Runs with PET-OMAD-S in UPET are used to find a crystal with a surface energy of 0.99 J/m², within 0.04 J/m². There are 10 films with (001) faces to choose from, and they are calculated one at a time. For each candidate, the mean nearest-neighbour distance is already known from previous calculations. The table collects these values.

```
candidate    crystal structure    film  mean nearest-neighbour distance (Å)
Pd(001)                    fcc   9.7 Å                                 2.73
ZrN(001)             rock salt   6.8 Å                                 2.23
Al12Mo(001)               Im-3   7.6 Å                                 2.67
NiSi(001)                P2_13   8.9 Å                                 2.31
BaHgPb(001)               C2/m   6.1 Å                                 3.18
Hf5Te4(001)               I4/m   3.8 Å                                 2.83
TaB(001)             rock salt  11.5 Å                                 2.24
Al2Ga(001)                C2/m   9.4 Å                                 2.83
CuAu4(001)                C2/m  11.7 Å                                 2.66
AlGaO3(001)               C2/m   5.5 Å                                 1.90
```

Among films with (001) faces, a larger mean nearest-neighbour distance mostly goes with a lower surface energy. The search uses this to pick candidates. The search starts with Al2Ga(001). The result is 0.77 J/m². Too low a value calls for a smaller mean nearest-neighbour distance. The next candidate is CuAu4(001), at 2.66 Å. The result is 1.00 J/m². The result matches the target of 0.99 J/m² within the tolerance. The search ends with this crystal.